The search seeks, among 13 crystals that contain gallium, one with a minimum direct gap of 1.80 eV to within 0.10 eV, calculating each candidate in turn with PBEsol+D3(BJ) in SIESTA 5.4.2. For each candidate the mean atomic mass is known beforehand:

```
candidate,mean atomic mass (u)
AlGa2InO6 (Cm),38
GaN (zinc blende),42
LiGaO2 (P4/mmm),27
GaSb (zinc blende),96
GaCuTeS (R3m),73
GaIn3P4 (R3m),67
Al2GaN3 (I-4m2),28
Ga2InAs3 (Imm2),80
Ga2TeSe (P-3m1),87
Al3Ga2As5 (I-4m2),60
Al3GaO6 (R3),25
GaInP2 (P3m1),62
Ga3InO6 (Cm),42
```

Among crystals that contain gallium, a higher mean atomic mass has mostly gone with a smaller minimum direct gap in earlier results. The choice of candidates follows this rule. Calculation begins with GaCuTeS, whose minimum direct gap is 0.70 eV. To raise the result, Al3Ga2As5, with a lower mean atomic mass of 60 u, is calculated next: 1.26 eV. Too low, so the search turns to a lower mean atomic mass, choosing GaN (42 u), which gives 1.85 eV. This crystal is therefore the one sought, and the search ends.